## The pressure that gives CsGaO2 (Fd-3m) a chosen lattice parameter a

Calculations with PBEsol, run in CP2K, were used to find the pressure that brings the lattice parameter a of CsGaO2 (Fd-3m) to 8.16 Å, allowing a deviation of 0.02 Å. Calculations for this entry are available only at 0, 5, 10 and 15 GPa.

A first calculation at 0 GPa returns 8.46 Å.

Given that pressure usually shortens the lattice parameters, a result that is too high calls for a move toward 5 GPa. The run there gives 8.31 Å.

A linear estimate from the last two results puts the target near 10.0 GPa, so the next run is at 10 GPa, the closest setting available, and gives 8.20 Å.

Since the target has not yet been reached, the search continues in the same direction to 15 GPa, where the result is 8.10 Å.

Between the neighbouring settings 10 GPa and 15 GPa the result passes the target of 8.16 Å, but neither of them lands within the tolerance. The best available is 10 GPa, which gives 8.20 Å, and a straight line drawn between the two results meets the target at about 12.0 GPa.